# Picking out a crystal of wanted density from crystals of space group P-43m

Target: a density of 2.446 g/cm³, within 0.100 g/cm³, from a pool of 9 crystals of space group P-43m. Each run covers one candidate, using PBE in VASP.

Each candidate's mean atomic mass is known beforehand and given below.

```json
[
  {"candidate": "GaP4", "mean atomic mass (u)": 38.72},
  {"candidate": "H4BrN", "mean atomic mass (u)": 16.32},
  {"candidate": "ZnBe3Se4", "mean atomic mass (u)": 51.04},
  {"candidate": "InCdS3O4", "mean atomic mass (u)": 43.05},
  {"candidate": "Ga4Sb3As", "mean atomic mass (u)": 89.89},
  {"candidate": "AlGa3P4", "mean atomic mass (u)": 45.01},
  {"candidate": "WSe4", "mean atomic mass (u)": 99.94},
  {"candidate": "SiAs4", "mean atomic mass (u)": 65.55},
  {"candidate": "Mo4N", "mean atomic mass (u)": 79.56}
]
```

Among crystals of space group P-43m, a higher mean atomic mass has mostly gone with a higher density in earlier results, and the search uses this as a guide. The first candidate is Mo4N, with a density of 8.855 g/cm³. The value lies above the target. Next is H4BrN, whose mean atomic mass of 16.32 u is lower, and it gives 2.412 g/cm³. The search is therefore over: this crystal meets 2.446 g/cm³.